Search over biaxial strain in the (10-10) plane for a wanted maximum zone-centre phonon frequency without LO shift of Ge (P6_3/mmc)

What biaxial strain in the (10-10) plane brings the maximum zone-centre phonon frequency without LO shift of Ge (P6_3/mmc) to 296.71 cm⁻¹, within 0.80 cm⁻¹? This was settled by calculations with MACE-MPA-0+D3(BJ), using MACE. The settings at which runs are possible are limited to -2.4, -1.6, -0.8 and 0 %.

A value of 285.04 cm⁻¹ was obtained from the first run, at 0 %. Since the first run already used an extreme setting and its value came out too low, the search could only continue in one direction. The next run was made at -1.6 %, which gave 296.42 cm⁻¹. The tolerance is met by this value, so the search was concluded.